## The biaxial strain in the (010) plane at which HfSnS4 (Imma) reaches a chosen density

I looked for the biaxial strain in the (010) plane at which HfSnS4 (Imma) has a density of 5.03 g/cm³, allowing 0.01 g/cm³ either way, using PBE in Quantum ESPRESSO. As it stands, we can compute results at -2.25, -1.5, -0.75 and 0 % and at no other settings.

The calculation at 0 %, the first of the series, gave 4.87 g/cm³. With the result too low, I relied on the fact that stretching a crystal usually lowers its density. That points towards -1.5 %, which gave 4.98 g/cm³.

The last two runs, joined by a straight line, suggest about -2.18 %. At -2.25 %, the nearest setting available, the result was 5.03 g/cm³. With this result the target is met within the tolerance, after three runs.